Target: a band gap of 1.4 eV ± 0.1 eV for AlInO3 (R32). The setting varied is share of Al replaced by Ga, and each run is a PBE calculation in VASP. The available settings are limited to 0, 25, 50, 75 and 100 %.

The search begins at 25 %, which yields 2.1 eV. This is too high, and a single run does not show which direction to take, so a second run is made at 0 %. It gives 2.3 eV. The result moved further from the target. A run on the opposite side, at 75 %, gives 1.6 eV. The last two runs, joined by a straight line, point to about 96 %. Taking the nearest available setting, 100 %, gives 1.4 eV. As this is close enough to the target of 1.4 eV, no further runs were needed.